Screening crystals that contain gallium for a target bulk modulus

Using SIESTA and PBEsol, the bulk modulus of 12 crystals that contain gallium is calculated candidate by candidate until one reaches 84.10 GPa within 8.00 GPa.

Earlier calculations give the following values of volume per atom for the candidates.

<table>
<tr><th>candidate</th><th>volume per atom (Å³)</th></tr>
<tr><td>GaInSbN (R3m)</td><td>21.81</td></tr>
<tr><td>Ga2SbAs (P-4m2)</td><td>26.05</td></tr>
<tr><td>KGa2In (Heusler)</td><td>23.79</td></tr>
<tr><td>AlGa2As3 (Imm2)</td><td>23.23</td></tr>
<tr><td>GaBN2 (R3m)</td><td>8.66</td></tr>
<tr><td>VGaFe2 (Heusler)</td><td>11.37</td></tr>
<tr><td>Ga2In2SbP3 (Amm2)</td><td>25.12</td></tr>
<tr><td>AlGa2As3 (I-4m2)</td><td>23.14</td></tr>
<tr><td>GaInO3 (P6_3/mmc)</td><td>11.78</td></tr>
<tr><td>HfZn3Ga3 (R-3m)</td><td>17.41</td></tr>
<tr><td>GaSe (rock salt)</td><td>20.64</td></tr>
<tr><td>GaInSbAs (Pmm2)</td><td>28.91</td></tr>
</table>

Here we rely on earlier results for crystals that contain gallium, in which a larger volume per atom mostly goes together with a lower bulk modulus.

For AlGa2As3 (Imm2), the first candidate, the result is 70.50 GPa. As the value falls short of the target, the next candidate should have a smaller volume per atom. This is GaInSbN, at 21.81 Å³, which gives 68.47 GPa. Against the rule of thumb, the result for GaInSbN moved away from the target, so volume per atom is not all that counts. The search continues. As the value falls short of the target, the next candidate should have a smaller volume per atom. This is HfZn3Ga3, at 17.41 Å³, which gives 85.25 GPa. With this crystal the search ends after three runs.